Using GPAW with LDA, 10 crystals of space group P3m1 are screened one at a time for an elastic constant C13 of 44 GPa, within 1 GPa. The table below lists the mean nearest-neighbour distance of each candidate, taken from earlier calculations.

```
candidate,mean nearest-neighbour distance (Å)
AlGa2As3,2.436
InBPN,1.800
AlGa2Sb3,2.620
GaB2SbAs2,2.182
ScAlSe3,2.446
Mg3TeS2,2.471
Cd2TeSe,2.642
MgZnSeS,2.388
MgHgS2,2.452
AlGa2P3,2.352
```

Guided by earlier results for crystals of space group P3m1, where a larger mean nearest-neighbour distance mostly came with a lower elastic constant C13, the search picks candidates accordingly.

The first candidate is AlGa2P3, and its elastic constant C13 comes out as 48 GPa.

Next, AlGa2As3, picked for its larger mean nearest-neighbour distance of 2.436 Å because the last value was too high. It returns 39 GPa.

A straight line through the last two results puts the target at a mean nearest-neighbour distance of about 2.389 Å. Of the remaining candidates, MgZnSeS comes nearest (2.388 Å), and it gives 43 GPa.

That matches the target of 44 GPa, and the search ends after three runs.